Here is how I searched 14 crystals that contain nitrogen for a maximum zone-centre phonon frequency without LO shift of 731.7 cm⁻¹, to within 20.0 cm⁻¹. Each candidate was calculated separately with PET-OMat-S in UPET.

Here is the mean nearest-neighbour distance for each candidate, taken from earlier calculations:

| candidate | structure | mean nearest-neighbour distance (Å) |
|---|---|---|
| Al2Ga6PN7 | Cm | 1.97 |
| Al3GaP2N2 | Pm | 2.05 |
| HfTi3AlN3 | P-6m2 | 2.22 |
| Na2CaIN | P4/mmm | 2.63 |
| HfTa2Nb2N5 | R-3m | 2.21 |
| Al3GaIn4N8 | Cm | 1.99 |
| TiMoN | Cmmm | 2.02 |
| Al5Ga5C6N2 | P3m1 | 1.96 |
| HfTiN | Pm | 2.15 |
| AlBAsN | P3m1 | 1.81 |
| LuN | rock salt | 2.38 |
| YSc2AlN4 | I-4m2 | 2.19 |
| HfTi2CN2 | I4/mmm | 2.12 |
| ZrHf3CN | Amm2 | 2.26 |

From what we already know about crystals that contain nitrogen, a lower maximum zone-centre phonon frequency without LO shift usually comes with a larger mean nearest-neighbour distance. That guided the next pick.

1. The first crystal I calculated was ZrHf3CN, which gave 575.4 cm⁻¹.
2. Too low. Next I took HfTi2CN2, whose mean nearest-neighbour distance is smaller (2.12 Å), and got 633.0 cm⁻¹.
3. A linear estimate from the two latest results gives a mean nearest-neighbour distance near 1.88 Å. I picked AlBAsN, whose mean nearest-neighbour distance of 1.81 Å is closest, and found 811.6 cm⁻¹.
4. A straight line through the last two results puts the target at a mean nearest-neighbour distance of about 1.95 Å. Of the crystals left, Al5Ga5C6N2 comes nearest (1.96 Å), and it gave 789.9 cm⁻¹.
5. Too high. Next I took Al3GaP2N2, whose mean nearest-neighbour distance is larger (2.05 Å), and got 621.0 cm⁻¹.
6. The last two points, on a straight line, suggest a mean nearest-neighbour distance of about 1.99 Å. Among those left, Al3GaIn4N8 is nearest with 1.99 Å. It came out at 719.6 cm⁻¹.

The calculation for Al3GaIn4N8 gives 719.6 cm⁻¹, which meets the target. That was after six runs.